Calculations with LDA in CP2K 2026.2 determine the density of 15 crystals of three elements, one at a time, until one comes to 4.334 g/cm³, within 0.200 g/cm³.

For each candidate, the mean atomic mass is known in advance:

```
candidate	structure	mean atomic mass (u)
Sc3AlN4	R-3m	27
Zn2Cd3O5	I4/mmm	55
LaAgSb2	P4/nmm	123
In2Ni3Cu3	Pmm2	75
Sc6InN7	R-3m	34
InBSb2	R3m	92
B4AsP3	R3m	26
Zn4TeSe3	P3m1	78
CdSiN2	Pna2_1	42
SnSbCl	P3m1	92
YSc5N6	P-3m1	33
YNiSb	half-Heusler	90
MgZn3O4	R3m	36
MgZr2O5	Cmcm	36
Ca2PCl	P3m1	37
```

For crystals of three elements, earlier results link the mean atomic mass to the density: where the mean atomic mass is higher, the density is mostly higher. The choice of candidates follows this.

1. The first candidate is InBSb2, with a density of 6.116 g/cm³.
2. The result exceeds the target. Zn2Cd3O5, whose mean atomic mass is lower at 55 u, follows and gives 7.868 g/cm³.
3. Zn2Cd3O5 goes against the rule of thumb and moves away from the target. Other factors than the mean atomic mass play a part, and the search goes on. With the value too high, the next candidate is B4AsP3, with a lower mean atomic mass (26 u). It yields 3.718 g/cm³.
4. The target lies above this value, so MgZn3O4, at a higher mean atomic mass of 36 u, is calculated next: 5.106 g/cm³.
5. Since the value is above the target, YSc5N6 is chosen for its lower mean atomic mass of 33 u. Its result is 4.839 g/cm³.
6. This is too high, so a crystal with a lower mean atomic mass is next: Sc3AlN4, at 27 u. It gives 4.441 g/cm³.

This is the crystal sought. The search took six runs.